## Target elastic constant C11 in crystals of two elements

The search looks among 12 crystals of two elements for one with an elastic constant C11 of 688 GPa ± 20 GPa. Candidates are calculated one by one with rVV10 in VASP.

Earlier calculations already provide the mean nearest-neighbour distance for each candidate. These values are:

```
candidate   structure  mean nearest-neighbour distance (Å)
CdCl2            R-3m                                 2.68
TaC         rock salt                                 2.26
WTe2              R3m                                 2.77
La3In      Cu3Au type                                 3.62
HfC         rock salt                                 2.34
MoTe2        P6_3/mmc                                 2.77
NiSi2        fluorite                                 2.37
PdTe2            Pa-3                                 2.81
CdI2             R-3m                                 3.05
WS2          P6_3/mmc                                 2.44
SnSe2       CdI2 type                                 2.79
WTe2         P6_3/mmc                                 2.77
```

Among crystals of two elements, a larger mean nearest-neighbour distance has mostly gone with a lower elastic constant C11 in earlier results, and the search uses this as a guide. The first candidate is PdTe2, with an elastic constant C11 of 99 GPa. To bring the value up, TaC is chosen for its smaller mean nearest-neighbour distance of 2.26 Å. It yields 685 GPa. This crystal fits the requirement within the tolerance, which completes the search after two runs.